### Search among crystals of space group I-42m that contain arsenic for a target minimum direct gap

Which of 11 crystals of space group I-42m that contain arsenic has a minimum direct gap of 0.20 eV, within 0.05 eV? The minimum direct gap is calculated with r2SCAN in GPAW, one candidate at a time.

Previously calculated mean nearest-neighbour distance per candidate:

```
candidate	mean nearest-neighbour distance (Å)
Ga3AlAs4	2.4580
In4SbAs2P	2.6165
Ga2CdSiAs4	2.4235
In4As3P	2.5934
Ga4Sb3As	2.5469
Al4SbAs2P	2.4400
Ga2CdSnAs4	2.5184
B4Sb3As	2.1603
Al4Sb3As	2.5568
Al4As3P	2.4136
Ga2CdGeAs4	2.4692
```

Earlier results for crystals of space group I-42m that contain arsenic show that those with a larger mean nearest-neighbour distance mostly have a smaller minimum direct gap. Used this to choose the next candidate.

First candidate: Ga2CdGeAs4, minimum direct gap 0.45 eV.

Too high, so next a crystal with a larger mean nearest-neighbour distance: Ga4Sb3As (mean nearest-neighbour distance 2.5469 Å), which gives 0.50 eV.

This went the wrong way. Ga4Sb3As does not follow the rule, so there is more to it than the mean nearest-neighbour distance. Search continues. Result above target. Next candidate In4SbAs2P, whose mean nearest-neighbour distance of 2.6165 Å is larger. It gives 0.23 eV.

This is the crystal sought (target 0.20 eV). Search stopped after three runs.